The aim is to find, among 10 crystals with the rock-salt structure, one with an elastic constant C11 of 389.44 GPa, within 20.00 GPa. We calculate the elastic constant C11 for one candidate at a time with SevenNet-l3i5 in SevenNet.

Earlier calculations give the mean nearest-neighbour distance of each candidate, listed below.

| candidate | mean nearest-neighbour distance (Å) |
|---|---|
| YN | 2.46 |
| ScN | 2.26 |
| PbSe | 3.11 |
| VC | 2.08 |
| GdP | 2.86 |
| TaC | 2.24 |
| ErS | 2.73 |
| ZnO | 2.17 |
| GdSb | 3.14 |
| ZrSi | 2.71 |

Among crystals with the rock-salt structure, a larger mean nearest-neighbour distance has mostly gone with a lower elastic constant C11 in earlier results, and the search uses that as a guide.

1. Starting with VC, we get 669.54 GPa.
2. Since that is too high, we pick ZrSi, whose mean nearest-neighbour distance is larger at 2.71 Å. Its result is 290.51 GPa.
3. A straight line through the last two results puts the target at a mean nearest-neighbour distance of about 2.55 Å. Of the crystals left, YN comes nearest (2.46 Å) and gives 285.39 GPa.
4. Against the rule of thumb, YN moved the result away from the target. The mean nearest-neighbour distance clearly isn't the whole story, so the search goes on. Since that is too low, we pick ScN, whose mean nearest-neighbour distance is smaller at 2.26 Å. Its result is 376.65 GPa.

This crystal is the one we were after, and the search ends.